Finding the wanted band gap among crystals that contain tin

Using r2SCAN+D3(BJ) in the unnamed code, we calculate the band gap of 12 crystals that contain tin one at a time until one lies within 0.100 eV of 2.670 eV.

For each candidate the volume per atom is already known from previous calculations, as shown below.

```
candidate	structure	volume per atom (Å³)
WSnO5	I4mm	18.395
SnH20Se2C8Cl4	P2_1/c	11.653
SnAs2H22C16Br6F2	P-1	13.606
In2AuSn2	C222	24.526
ZnSnN2	P-6m2	14.548
TiSn2TeSeS4	Cm	24.513
Sr2HfSnO6	I4/m	13.350
ZnHgSn2O4	P4/nmm	15.086
SnSe2	CdI2 type	26.298
SnO	Cmce	17.800
Si2Sn	Cm	24.303
Sn4TeS7	Fmm2	27.392
```

The search is guided by earlier results for crystals that contain tin: where the volume per atom is larger, the band gap is mostly smaller. Starting with SnSe2, we get 0.937 eV. Since the value is below the target, the next choice is WSnO5, whose volume per atom is smaller at 18.395 Å³. The result is 2.667 eV. This crystal meets the target of 2.670 eV, and the search stops here.